The goal is a density of 6.89 g/cm³ for SrPtTeO6 (P312), within 0.01 g/cm³. We look for the biaxial strain in the (0001) plane that gives it. The runs use PBEsol in the unnamed plane-wave code. There are runs at -4.5, -3, -1.5 and 0 %. Those are the only settings we can use.

At 0 %, the first run gives 6.60 g/cm³. The value came out too low. What we know is that stretching a crystal usually lowers its density. So -3 % is the sensible next step. It gives 6.79 g/cm³. A linear estimate from the last two points puts the target near -4.6 %. We run at -4.5 %, the closest available setting. That gives 6.89 g/cm³. This meets the target 6.89 g/cm³ within the tolerance. No more runs are needed.